Locating a chosen net spin moment per atom among films with (110) faces that contain palladium

The search concerns 10 films with (110) faces that contain palladium, and the goal is a net spin moment per atom of 1.2 μB, within 0.1 μB. With PBE in SIESTA, the candidates are calculated one at a time. Relaxation of the crystal structures had been carried out with PBEsol before the present calculations.

Values of the density of states near the Fermi level, known from earlier calculations, are available for all candidates and are gathered below.

| candidate | crystal structure | film | DOS within 0.2 eV of the Fermi level (states/eV per atom) |
|---|---|---|---|
| CoNiPd2(110) | – | 8 Å, Co at the surface | 1.6 |
| NiCuPd2(110) | – | 8 Å, Cu at the surface | 1.4 |
| Mn2NiPd(110) | – | 8 Å, Mn at the surface | 0.5 |
| CoNiPdPt(110) | P4mm | 3.8 Å | 1.5 |
| NiAuPd2(110) | – | 8 Å, Au at the surface | 1.3 |
| Co2NiPd(110) | Pmmm | 4.2 Å | 1.2 |
| Fe2CoPd(110) | P4/mmm | 7.6 Å | 0.8 |
| Ni3Pd(110) | – | 8 Å, Pd at the surface | 1.7 |
| MnCoNiPd(110) | Pmm2 | 4.2 Å | 1.1 |
| CoNiPd(110) | I4mm | 9.2 Å | 1.2 |

Earlier results for films with (110) faces that contain palladium show that those with a higher density of states near the Fermi level mostly have a smaller net spin moment per atom. This trend guides the choice of candidates.

We begin with NiAuPd2(110), which gives 0.3 μB. Since the value falls short of the target, the search moves to Fe2CoPd(110), whose density of states near the Fermi level of 0.8 states/eV per atom is lower. Its result is 2.0 μB. Drawing a straight line through the last two points, one expects the target at a density of states near the Fermi level of roughly 1.0 states/eV per atom. The nearest remaining crystal is MnCoNiPd(110), with 1.1 states/eV per atom, which yields 1.7 μB. Being too high, the value points to a higher density of states near the Fermi level. Accordingly, Co2NiPd(110) (1.2 states/eV per atom) is calculated next, giving 1.2 μB. Here the target of 1.2 μB is met, and the crystal in question has been found after four runs.